The aim is to find the strain along [001] under uniaxial stress at which Li2TiZnH8 (P-1) has a transverse strain of -0.192 %, to within 0.040 %. I use PBEsol in VASP 6.6.1. I can run calculations only at the following settings: -3, -1.5, +1.5 and +3 %.

At -3 %, the result is 0.462 %.

Result so far: too high. It is known that a crystal that is stretched in one direction usually shrinks across it, which points to -1.5 %. That run gives 0.223 %.

Drawing a straight line through the last two results puts the target near +1.1 %. At +1.5 %, the nearest setting, I obtain -0.187 %.

This meets the target within the tolerance, which ends the search after three runs.